Which of the 10 films that contain tantalum has a density of states near the Fermi level within 0.030 states/eV per atom of 0.367 states/eV per atom? I calculated the candidates in turn with PBEsol, using VASP 6.6.1.

Earlier calculations provide the mean nearest-neighbour distance for every candidate, as shown in the following table.

| candidate | crystal structure | film | mean nearest-neighbour distance (Å) |
|---|---|---|---|
| Ti2TaW3(11-20) | P3m1 | 4.5 Å | 2.555 |
| TaMoN2(11-20) | P3m1 | 6.1 Å | 1.954 |
| TaWMo3(010) | Cm | 8.9 Å | 2.650 |
| TaVO4(100) | Cmmm | 9.8 Å | 1.916 |
| Ta2WMo2(100) | C2/m | 6.5 Å | 2.623 |
| Ta2W3MoSi3(010) | – | 9 Å, Mo at the surface | 2.510 |
| TaVC2(110) | P4/mmm | 10.8 Å | 2.089 |
| Ta3CN2(010) | Ama2 | 13.5 Å | 2.053 |
| Ta2WMoSi8(010) | Cmm2 | 8.0 Å | 2.530 |
| TaRu(11-20) | R-3m | 4.4 Å | 2.620 |

The choice of the next candidate is guided by earlier results for films that contain tantalum, in which a larger mean nearest-neighbour distance mostly coincided with a higher density of states near the Fermi level. For the first candidate, TaWMo3(010), the density of states near the Fermi level comes out as 0.783 states/eV per atom. The value is too high. Moving to a smaller mean nearest-neighbour distance, the next candidate was Ta2W3MoSi3(010), with 2.510 Å, and it gave 0.818 states/eV per atom. This result for Ta2W3MoSi3(010) runs against the expected trend, so the mean nearest-neighbour distance cannot be relied on entirely. Since the result is above the target, I chose a crystal with a smaller mean nearest-neighbour distance, namely TaVC2(110) (2.089 Å), which gave 0.518 states/eV per atom. Since the result is above the target, I chose a crystal with a smaller mean nearest-neighbour distance, namely TaMoN2(11-20) (1.954 Å), which gave 0.380 states/eV per atom. With this result, the crystal sought has been found, after four runs.